Screening crystals of space group P-43m for a target maximum zone-centre phonon frequency without LO shift

We search 12 crystals of space group P-43m for a maximum zone-centre phonon frequency without LO shift of 748 cm⁻¹, allowing 20 cm⁻¹. The candidates are calculated one after another with PBE, using the unnamed code. For each candidate the bulk modulus is already known from earlier calculations:

| candidate | bulk modulus (GPa) |
|---|---|
| Y3ZnTlP4 | 39.8 |
| Al3BAs4 | 77.0 |
| GeSn4C3 | 90.0 |
| Na3CuBr4 | 18.0 |
| SnC7 | 264.5 |
| Mg3ZnSe4 | 47.5 |
| Al3BP4 | 95.2 |
| GePb4C3 | 61.4 |
| SiSn3C4 | 142.8 |
| NbAu3Se4 | 31.0 |
| Al3BN4 | 221.1 |
| Na3CuI4 | 14.4 |

The choice is guided by earlier results for crystals of space group P-43m, in which a higher bulk modulus mostly comes with a higher maximum zone-centre phonon frequency without LO shift. We begin with Al3BAs4. Its maximum zone-centre phonon frequency without LO shift comes out as 508 cm⁻¹. Since the value is too low, we choose SiSn3C4, whose bulk modulus is higher, at 142.8 GPa. Its result is 672 cm⁻¹. Too low. A higher bulk modulus should help, so the next candidate is Al3BN4, with a bulk modulus of 221.1 GPa. It gives 750 cm⁻¹. This crystal meets the target of 748 cm⁻¹ within the tolerance, so it is the one we wanted.